The task is to find which of 13 point defects in crystals that contain selenium has a change in volume per atom of -0.482 %, to within 0.100 %. We work through the candidates one by one. The calculations use PBE+D3(BJ) in VASP 6.6.1.

Earlier calculations give the distance to the site's neighbours for each candidate. They are listed in the table below.

```
candidate     crystal structure                      defect  mean distance to neighbours (Å)
In3SbSe4S2                   Cm                    8.33% As                             2.72
InSe                        R3m  As-doped, cell of 28 atoms                             2.62
PtSe2                 CdI2 type  As-doped, cell of 27 atoms                             2.53
In2TeSe                     R3m  Bi-doped, cell of 28 atoms                             2.89
Ga6In2Te3Se5               P3m1                    16.7% Sn                             2.94
VWSe2S2                   P-6m2  Bi-doped, cell of 24 atoms                             2.89
Mo2TeSe3                   P3m1                    12.5% Ta                             2.57
Bi3Te2Se                   P3m1  Cl-doped, cell of 36 atoms                             2.99
ZrSn2Se5S                  P3m1  Bi-doped, cell of 36 atoms                             2.83
W4SeS7                     P3m1  Cl-doped, cell of 48 atoms                             2.53
W3MoSe7S                   P3m1  Br-doped, cell of 48 atoms                             2.62
HfSeS                        Cm                     11.1% N                             2.04
PtSeS                      P3m1  Bi-doped, cell of 24 atoms                             2.78
```

I used a trend from earlier results for point defects in crystals that contain selenium. In these, a larger distance to the site's neighbours mostly comes with a larger change in volume per atom.

The first candidate is Bi-doped VWSe2S2. Its change in volume per atom comes out as 1.329 %. This is too high. So we pick a crystal with a smaller distance to the site's neighbours: As-doped PtSe2, with 2.53 Å. It gives -0.460 %. It meets the target within the tolerance. The search needed two runs to find this crystal.